Calculations with optB88-vdW in Quantum ESPRESSO 7.5 were made for one candidate after another, to find among 14 crystals of three elements one with a minimum direct gap of 1.955 eV within 0.200 eV. The geometries used here came from an earlier relaxation with PBEsol. The candidates and their known values of mean atomic mass were as follows.

```
candidate          mean atomic mass (u)
Al3GaO6 (R3)                         25
Cs2SiF6 (Fm-3m)                      45
Y3ScO6 (R3)                          41
TaNbO5 (Pmn2_1)                      51
TaAgO3 (R-3c)                        67
InTlS2 (P6_3/mmc)                    96
Li5BrCl4 (Immm)                      26
Sc2GaN3 (P-3m1)                      34
YCO (C2/m)                           39
LiTaO3 (R3c)                         47
AlIn4N5 (C2/m)                       56
GaAl3As4 (Pmm2)                      56
Al3InN4 (Pm)                         31
Sc3In2N5 (I4/mmm)                    43
```

Earlier results for crystals of three elements had shown that those with a higher mean atomic mass mostly had a smaller minimum direct gap. This guided the choice of candidates.

InTlS2 was calculated first and gave 1.243 eV. The result fell short of the target, and TaAgO3, whose mean atomic mass was 67 u, was chosen for its lower mean atomic mass. It gave 1.987 eV. With this result, the crystal that had been sought was found after two runs.